We sought the strain along [010] under uniaxial stress at which the transverse strain of Y2TaNbO8 (P2) reaches -0.3 %, within 0.1 %, using PBE calculations in VASP. Runs can be carried out only at -3, -1.5, +1.5 and +3 %, with no intermediate settings.

At -1.5 %, the initial run returns 0.3 %.

It is known that a crystal that is stretched in one direction usually shrinks across it. As the value reached so far is too high, the search moves to the side this points to, where +1.5 % gives -0.3 %. Since this is within the tolerance, the search is complete after two runs.